Question: at what share of B replaced by Al does the volume per atom of BN (zinc blende) reach 8.6 Å³, within 0.2 Å³? I answered this with PW91 calculations in Quantum ESPRESSO. The setting can only take the values 0, 25, 50, 75 and 100 %.

At 100 % the result is 10.7 Å³.

Result of the first run is too high, and it was taken at the outermost setting. The search therefore continues on the only side left, with 75 %, giving 9.4 Å³.

A straight-line estimate through the last two runs gives about 60 %. Running the nearest setting, 50 %, yields 8.2 Å³.

Between 50 % and 75 % there is no other available setting, and the target, 8.6 Å³, lies between their results without either one being within the tolerance. 50 % comes closest with 8.2 Å³. Interpolating linearly gives roughly 58 % for the target.